Elastic constant C11 screening across crystals with the fcc structure

Question: which of 11 crystals with the fcc structure has an elastic constant C11 of 53 GPa, within 4 GPa? The elastic constant C11 is calculated with PET-OMat-S in UPET 0.3.1, one candidate at a time. For each candidate, the volume per atom from earlier calculations is as follows.

```
candidate	volume per atom (Å³)
Hf	22.40
Ge	19.32
Er	30.41
Ca	42.05
Zr	23.19
Au	17.94
Ac	45.45
Cs	116.38
Pd	15.33
Ag	17.86
Ti	17.23
```

The selection uses a trend seen in earlier results for crystals with the fcc structure: a larger volume per atom mostly comes with a lower elastic constant C11.

The first candidate is Ac. Its elastic constant C11 comes out as 22 GPa. Below target, so the next choice is Er, with a smaller volume per atom of 30.41 Å³. It yields 52 GPa. This crystal satisfies the tolerance for the target value 53 GPa, which ends the search after two runs.